Our aim is to tune the biaxial strain in the (100) plane until the volume per atom of ZrHfTiSiO8 (P2) equals 11.73 Å³ within 0.02 Å³, with every step computed using r2SCAN in VASP 6.6.1. For this question we are restricted to runs at -2, -1, 0, +1 and +2 %.

At 0 %, the initial run gives a value of 11.93 Å³. The result up to this point is too high. It is known that stretching a crystal usually gives it more volume, so the setting has to be shifted accordingly, and with -2 % the calculation gives 11.72 Å³. With this result inside the tolerance, the search stops, having taken two runs in total. An interpolation between the runs places the setting for exactly 11.73 Å³ at about -1.90 %.